ScP (rock salt): pressure required for a target mean nearest-neighbour distance

For ScP (rock salt), the aim is a mean nearest-neighbour distance of 2.657 Å, within 0.005 Å, by adjusting the pressure. Each run is calculated with MACE-MPA-0 in MACE. No settings other than 0, 4, 8 and 16 GPa were accessible to the calculations.

The search starts at 16 GPa, which gives 2.550 Å. The value so far is too low. Since pressure usually brings the atoms closer together, the next setting is 8 GPa, which gives 2.595 Å. Drawn through the last two runs, a straight line meets the target at about -3.0 GPa. The next run is at 0 GPa, the nearest setting, and gives 2.656 Å. With this value inside the tolerance, no further runs are needed.